It is to be determined at which pressure the band gap of LiZnPS4 (I-4) is 2.584 eV, with a tolerance of 0.005 eV. PBE calculations in CP2K 2026.2 are used for this. The runs are limited to 0, 0.5, 1 and 2 GPa, and no other settings can be calculated.

A first run was made at 2 GPa, giving 2.527 eV.
As the value from the first run, made at the edge of the available settings, was too low, only settings on one side are left to be considered. The run with 1 GPa gives 2.571 eV.
A straight line through the last two runs reaches the target at about 0.70 GPa. The nearest available setting, 0.5 GPa, was run next and gave 2.594 eV.
Neither 0.5 GPa nor 1 GPa gives a result within the tolerance, although the target of 2.584 eV lies between their results and no setting exists between them. The setting 0.5 GPa comes closest, with 2.594 eV. A linear estimate puts the target at about 0.72 GPa.